The biaxial strain in the (001) plane is sought at which the maximum atomic spin moment of CrRh3 (Cu3Au type) comes to 1.58 μB (tolerance 0.01 μB). Method: PBEsol in GPAW 26.7.0. Runs can be made at -2, -1, 0, +1 and +2 % only.

A first run at 0 % yields 1.62 μB. Too high, so a probe at +2 % follows and gives 1.71 μB. The last two runs, joined by a straight line, point to about -0.9 %. At -1 %, the closest available, the result is 1.58 μB. This lies within the tolerance. Done after three runs.